**SrSnO3 (Imma): in-plane stress against biaxial strain in the (001) plane**

This run series determines the biaxial strain in the (001) plane at which the in-plane stress of SrSnO3 (Imma) reaches 3.607 GPa, within 0.400 GPa. Each run is a PBE calculation in GPAW. Only the settings -1.5, -0.75, +0.75 and +1.5 % are available for runs.

The starting setting is −0.75 %. The calculated value there is −1.994 GPa.
The current value is too low. It is known that more stretching needs more tensile stress. The search therefore moves to +0.75 %, which gives 1.871 GPa.
Fitting a straight line to the last two runs gives an estimate of +1.42 %. The run is made at +1.5 %, the nearest available setting. The result is 3.623 GPa.
The result is close enough to the target. The search finishes after three runs.

The runs described above are listed below in chronological order.

```json
[
  {"strain (%)": -0.75, "in-plane stress (GPa)": -1.994},
  {"strain (%)": 0.75, "in-plane stress (GPa)": 1.871},
  {"strain (%)": 1.5, "in-plane stress (GPa)": 3.623}
]
```